# A search of crystals of space group Imma for a specified Debye temperature

We sought, among 10 crystals of space group Imma, a crystal with a Debye temperature of 292.5 K to within 10.0 K. Candidates were calculated one after another with PET-MAD-S 1.6+D3(BJ) using UPET. Values of the volume per atom from earlier calculations are collected for all candidates in the following table.

```
candidate  volume per atom (Å³)
ZrHfSi2S2                 16.56
ZnCdSiS4                  19.10
LiWBiO6                   15.71
Si2SnN4                    9.76
LiBiI4                    36.99
HfSnS4                    22.89
LiMoBiO6                  15.67
ZnCdGeS4                  19.87
LiBiTeO6                  15.45
LiWAsO6                   13.14
```

Among crystals of space group Imma, a larger volume per atom has mostly been found together with a lower Debye temperature in earlier results, and the selection of candidates was guided accordingly.

The first candidate, LiBiI4, gives a Debye temperature of 122.2 K. To raise the result, we selected a crystal with a smaller volume per atom: HfSnS4, at 22.89 Å³. Its calculation yields 275.2 K. A straight line through the two most recent results meets the target at a volume per atom near 21.30 Å³. The nearest remaining candidate, ZnCdGeS4 with 19.87 Å³, gives 295.7 K. This agrees with the target of 292.5 K within the tolerance, so this crystal is the one sought, identified after three runs.